Finding the biaxial strain in its plane that gives SnPbI6 (single layer) a chosen minimum direct gap

We want to find the biaxial strain in its plane at which SnPbI6 (single layer) has a minimum direct gap of 0.896 eV, give or take 0.009 eV. The runs use PBEsol in SIESTA. We can run the calculation at 0, +1.2, +2.4 and +4.8 %, and at no other setting.

The search begins at 0 %, with a result of 0.869 eV.

Since the first run, at the very edge of the range, fell short of the target, the search could only move one way. The run at +1.2 % followed and returned 0.913 eV. The search ends without a match. The target of 0.896 eV falls between the results for 0 % and +1.2 %, which are neighbours among the available settings, yet both miss it by more than the tolerance. Of the two, +1.2 % comes closest at 0.913 eV. Interpolating linearly, the target would be reached at about +0.7 %.